**Search over biaxial strain in the (0001) plane for a set volume per atom in Si3Ge3N8 (P-6)**

PET-OMat-S+D3(BJ) calculations in UPET 0.3.1 are used to find the biaxial strain in the (0001) plane that gives Si3Ge3N8 (P-6) a volume per atom of 11.535 Å³. A result within 0.020 Å³ counts as a match. Calculations can be run at 0, +0.5, +1 and +1.5 % and at no other settings.

First run: 11.590 Å³ at +1 %. The last result was too high. The choice of the next setting follows from the fact that stretching a crystal usually gives it more volume. That setting is 0 %. It yields 11.409 Å³. A linear estimate from the last two runs puts the target near +0.70 %. The run is made at +0.5 %, the closest available setting. The result is 11.498 Å³. The search ends without a match. The target of 11.535 Å³ falls between the results for the neighbouring settings +0.5 % and +1 %. Neither result is within the tolerance. The best is +0.5 %, with 11.498 Å³. A straight line between them would reach the target at about +0.70 %.